Among 13 films with (001) faces, the one with an electron affinity of 4.3 eV, within 0.2 eV, is sought. Candidates are calculated one after another with HSE06, using VASP. Structural relaxation preceded these calculations and was performed with PBEsol. The table below lists the band gap of each candidate as obtained in earlier calculations.

| candidate | crystal structure | film | band gap (eV) |
|---|---|---|---|
| AgCl(001) | – | 11 Å, Ag at the surface | 2.579 |
| AlN(001) | rock salt | 8.1 Å | 4.312 |
| Ag2Te(001) | P2_1/c | 15.2 Å | 0.327 |
| Mg3Ge2O5(001) | – | 10 Å, Ge at the surface | 2.707 |
| KCl(001) | rock salt | 6.2 Å | 6.151 |
| KSbO2(001) | C2/c | 6.9 Å | 2.911 |
| GeO2(001) | rutile | 7.2 Å | 2.302 |
| KF(001) | rock salt | 21.3 Å | 6.738 |
| CsRbCl2(001) | – | 14 Å, Rb at the surface | 5.876 |
| SnF2(001) | P4_12_12 | 8.2 Å | 4.643 |
| TiO2(001) | P2_1/c | 4.9 Å | 4.328 |
| Ti3S2O4(001) | – | 7 Å, S at the surface | 2.057 |
| NaBH4(001) | P4_2/nmc | 14.5 Å | 6.929 |

Previous results for films with (001) faces show band gap and electron affinity varying in opposite directions in most cases, those with a larger band gap having a smaller electron affinity. This was used to direct the search.

Starting with KSbO2(001), the calculated value is 2.3 eV. This result is too low, so a crystal with a smaller band gap is taken next: Ag2Te(001), with 0.327 eV. It gives 4.2 eV. As the result lies within the tolerance, the search ended with this crystal.